# Screening crystals of two elements by volume per atom

The aim is to find, among 14 crystals of two elements, a crystal whose volume per atom is 23.1 Å³ within 1.0 Å³. We use PBE in the unnamed code and calculate one candidate at a time. For guidance, the table below gives the known mean atomic mass of each candidate.

```
candidate    structure  mean atomic mass (u)
KBe7              Pmmm                  12.8
Be2Pd           P6/mmm                  41.5
BiAs          wurtzite                 142.0
TiW2          P6_3/mmc                 138.5
Rh16H            P-6m2                  96.9
OsH6            P4/mmm                  28.0
GaF        zinc blende                  44.4
Si3F2             R-3m                  24.5
InP           P6_3/mmc                  72.9
InB3        Cu3Au type                  36.8
K4Br3             Cmmm                  56.6
Ta2Br         I4_1/amd                 147.3
Sr3O        Cu3Au type                  69.7
La2O            P4/nmm                  97.9
```

The choice is guided by a trend seen in earlier results for crystals of two elements: a higher mean atomic mass mostly means a larger volume per atom.

Our first choice is Sr3O, with a result of 36.2 Å³.

This is too high, so we go to a crystal with a lower mean atomic mass: OsH6, whose mean atomic mass is 28.0 u. It gives 5.4 Å³.

Linear estimation from the last two results points to a mean atomic mass of about 52.0 u. Next is K4Br3, closest at 56.6 u, giving 56.4 Å³.

A straight line through the last two results puts the target at a mean atomic mass of about 37.9 u. Of the crystals left, InB3 comes nearest, at 36.8 u, and gives 11.5 Å³.

A linear estimate from the last two results places the target near a mean atomic mass of 41.9 u. The closest remaining candidate is Be2Pd, with 41.5 u. It gives 10.5 Å³.

With Be2Pd, we moved away from the target, which the rule of thumb did not predict. The mean atomic mass alone does not decide the outcome. The search continues. We need a higher value, so we choose GaF with its higher mean atomic mass of 44.4 u. It gives 23.1 Å³.

This crystal is the one we were looking for.